Target for this search: a density of 6.13 g/cm³, within 0.10 g/cm³, among 12 crystals of three elements. The candidates are calculated one by one with LDA in CP2K. The following table gives the known mean atomic mass of each candidate.

```
candidate  structure  mean atomic mass (u)
Ti4GeC2          R3m                 41.16
MnFe2Si      Heusler                 48.68
ZrSn3O8        I-42m                 47.95
Ga3SbAs2        P3m1                 80.13
Al4GaP5          R3m                 33.25
Si3Ge5Pb2       Imm2                 86.18
Ga6AsP5         C222                 54.01
InCuO2          P4mm                 52.59
Hg5Te4Se       I-4m2                159.23
Bi4Te3Se3       C2/m                145.56
Ga3AlN4         P3m1                 36.52
YMgGe           Cmcm                 61.95
```

For crystals of three elements, previous results indicate that the density is mostly higher when the mean atomic mass is higher. This is used to order the candidates.

For Ti4GeC2, the first candidate, the calculation gave 4.85 g/cm³. As the value is too low, the search moved to a higher mean atomic mass, choosing Ga3SbAs2 (80.13 u). The calculation gave 5.53 g/cm³. The value lies below the target. The next calculation was for Si3Ge5Pb2, which has a higher mean atomic mass (86.18 u), and the result was 6.08 g/cm³. The result matches the target of 6.13 g/cm³, so this is the crystal that was looked for. The search took three runs.